Search over biaxial strain in the (001) plane for W4Se7S (Cm). Target volume per atom: 19.560 Å³ within 0.050 Å³. Each run is a PBE+D3(BJ) calculation in VASP. The available settings are -3, -2, -1 and 0 %. No others can be run.

The search starts at -3 %, which gives 18.583 Å³. Stretching a crystal usually gives it more volume. The value so far is too low. So -2 % is tried next. It gives 18.910 Å³. By a straight line through the last two results, the target lies near 0.0 %. 0 % is the closest setting available. It yields 19.568 Å³. The target was 19.560 Å³. This result is within the tolerance. No further runs are needed.

Each run from the steps above is listed here. The order is the order of the runs.

| strain (%) | volume per atom (Å³) |
|---|---|
| -3 | 18.583 |
| -2 | 18.910 |
| 0 | 19.568 |